The biaxial strain in the (0001) plane at which the minimum direct gap of YBiTe3 (R3m) reaches 0.90 eV within 0.01 eV is sought. It is determined by PBE+D3(BJ) calculations with VASP. The settings available for runs are limited to -0.8, 0, +0.8 and +1.6 %.

The calculation at −0.8 % yields 0.97 eV.
With the end of the range already tried and found too high, the remaining settings all lay on one side. Of these, 0 % was chosen next. It gave 0.93 eV.
From a straight line through the last two results, the target is expected at about +0.60 %. The run at +0.8 %, the nearest possible, gives 0.88 eV.
The search ends without a match. The results for 0 % and +0.8 %, which are adjacent settings, bracket 0.90 eV, yet both fall outside the tolerance. +0.8 % comes closest, at 0.88 eV. Linear interpolation places the target at roughly +0.48 %.